## Adjusting thickness of a film with (11-20) faces to reach a chosen electron affinity in ZnCdO2 (P3m1)

The task was to determine at which thickness of a film with (11-20) faces ZnCdO2 (P3m1) has an electron affinity of 5.03 eV to within 0.02 eV. I answered it with PBEsol runs in VASP 6.6.1. Only the settings 5.1, 6.8, 8.4 and 10.1 Å are open to me for calculations.

I started at 5.1 Å and obtained 4.73 eV. Because the first result was too low at the extreme setting, only one side of the range is left to search. I took 8.4 Å next and obtained 5.04 eV. The result lies within the tolerance of the target, so no further runs are needed.